Which of 13 crystals of space group P3m1 has a volume per atom of 18.80 Å³, within 0.50 Å³? The volume per atom is calculated with PBEsol in VASP 6.6.1, one candidate at a time. Known values of the mean atomic mass for the candidates are as follows.

| candidate | mean atomic mass (u) |
|---|---|
| AlGaSbAs | 73.3 |
| Si3Sn3C2 | 58.1 |
| SrHg2CO | 103.4 |
| Zn6Te2Se3S | 76.4 |
| CdGeN2 | 53.3 |
| Ni2BrN | 52.8 |
| GaCuAg | 80.4 |
| Ga3SbPN | 62.7 |
| Ni2PCl | 46.0 |
| Cu3Au3Sn5Bi | 132.0 |
| Hf3Ti2W3C4 | 102.6 |
| InB3As2N2 | 40.6 |
| CrMoCN | 43.5 |

Among crystals of space group P3m1, a higher mean atomic mass has in earlier results mostly gone with a larger volume per atom. The search makes use of this.

The calculation for CrMoCN, the first candidate, gives a volume per atom of 9.05 Å³. This is too low, so a crystal with a higher mean atomic mass is taken next: Hf3Ti2W3C4, whose mean atomic mass is 102.6 u. It gives 13.73 Å³. As the value is below the target, Cu3Au3Sn5Bi is tried next, having a higher mean atomic mass (132.0 u). It yields 20.84 Å³. Since the result is too high, SrHg2CO is chosen next for its lower mean atomic mass of 103.4 u. The result is 18.58 Å³. With the target at 18.80 Å³, this result is close enough, and the search concludes with this crystal.